Which of 11 crystals that contain oxygen has a density of 5.307 g/cm³, within 0.100 g/cm³? We calculate the density one candidate at a time with r2SCAN+D4 in the unnamed code.

Known values of the mean atomic mass for the candidates:

| candidate | structure | mean atomic mass (u) |
|---|---|---|
| AlGa3O6 | R3 | 33.21 |
| Bi2SeO2 | I4/mmm | 105.79 |
| Mg3ZnO4 | Pm-3m | 25.29 |
| H5C9SClO | P-1 | 11.57 |
| Cu4SO | P-43m | 50.37 |
| Ga4CN2O | I-42m | 41.86 |
| Sr3SiO | Pnma | 61.39 |
| In2CdO4 | spinel | 58.01 |
| Ga2O3 | R-3c | 37.49 |
| LiBiO3 | R-3 | 52.78 |
| AlGaO3 | R-3 | 28.94 |

We use a trend from earlier results for crystals that contain oxygen: where the mean atomic mass is higher, the density is mostly higher.

We start with Ga2O3, which gives 6.510 g/cm³. Too high. Next is Mg3ZnO4, whose mean atomic mass is lower, at 25.29 u. The result is 4.497 g/cm³. The linear estimate is a mean atomic mass of about 30.20 u. The closest remaining candidate is AlGaO3, at 28.94 u, which gives 5.346 g/cm³. This crystal is the one we were looking for.